I want the share of Pb replaced by Sn at which PbO2 (rutile) has a mean nearest-neighbour distance of 2.105 Å, to within 0.005 Å. To find it, I run PBE+D3 calculations in CP2K. Only the following settings can be computed: 0, 25, 75 and 100 %.

My first calculation is at 25 %, and the result is 2.146 Å. This is too high, and one run does not tell me which way to go, so I try 100 %. It gives 2.095 Å. A linear estimate from the last two runs puts the target at about 85 %. I use the nearest setting, 75 %, and obtain 2.108 Å. This satisfies the tolerance, so no further run is needed.